This search addresses the strain along [11-20] under uniaxial stress at which Ti3Ga (P6_3/mmc) attains a volume per atom of 15.998 Å³ (tolerance 0.008 Å³), using CP2K at the rev-vdW-DF2 level. The accessible settings were limited to -1.5, -0.75, 0, +0.75 and +1.5 %, and no intermediate values were considered.

An initial run at 0 % yields 16.078 Å³. The value obtained so far was too high. Since stretching a crystal usually gives it more volume, the search was moved to -1.5 %, where 15.994 Å³ was obtained. This result is within the tolerance, so the search was concluded. Interpolation between the runs places a value of exactly 15.998 Å³ at about -1.429 %.